For Si (P6_3/mmc), the strain along [11-20] under uniaxial stress is varied until the band gap comes within 0.010 eV of 0.278 eV, with each setting calculated in GPAW at the PBE level. Calculations can be performed only at 0, +0.5, +1 and +1.5 %.

The first run is made at +1.5 % and gives 0.239 eV. The first run was made at the extreme setting of the range, and the value obtained there was too low. Only settings on one side remain, so +0.5 % is run next. It gives 0.382 eV. A linear estimate places the target at about +1.23 %. Since +1 % is the nearest setting available, the next run is made there, with a result of 0.309 eV. A setting within the tolerance is not found. The results for the adjacent settings +1 % and +1.5 % lie on either side of the target of 0.278 eV, each outside the tolerance. Of the two, +1 % is closer, at 0.309 eV. The target is estimated to be reached at about +1.22 % by a straight line between them.